# Searching crystals that contain nickel for a chosen minimum direct gap

Which of 10 crystals that contain nickel gives a minimum direct gap of 1.924 eV? We accept results within 0.050 eV. Calculations use PBE in CP2K, one candidate at a time. The geometries come from an earlier relaxation with PBEsol. For all candidates, the mean atomic mass is known in advance:

```
candidate           structure  mean atomic mass (u)
Ti2NiPtSn2                R3m                 97.82
Sr2NiTeO6                C2/m                 45.75
Zr4Hf2Ni3Pt3Ge6         P-4m2                106.61
Sc2Ni2SnTe                R3m                 75.60
TiNiSi           half-Heusler                 44.88
Y2Ni2BiSb                 R3m                104.32
NiF2                   rutile                 32.23
Rb2NiF6                 Fm-3m                 38.18
NiCO3                    R-3c                 23.74
CsRbNiF6                F-43m                 43.45
```

The choice is guided by earlier results for crystals that contain nickel. They show that a higher mean atomic mass mostly comes with a smaller minimum direct gap.

Candidate 1 is Ti2NiPtSn2. It gives 1.040 eV.

The result is below the target. The next candidate should have a lower mean atomic mass. We take CsRbNiF6, whose mean atomic mass is 43.45 u, and get 1.911 eV.

This is the crystal the search was after. It took two runs to find it.